Using PET-OMat-S in UPET, we look for the biaxial strain in the (0001) plane at which the density of Hg2SeS (P3m1) equals 7.254 g/cm³ to within 0.020 g/cm³. Keep in mind that calculations are available only at -2.4, -1.2, 0, +1.2 and +2.4 %, so the answer has to be one of these settings.

The first run, at -1.2 %, gives 7.471 g/cm³. So far the result is too high. Recall that stretching a crystal usually lowers its density. Following that, we try +1.2 % next and obtain 7.255 g/cm³. That is within the tolerance, which ends the search after two runs.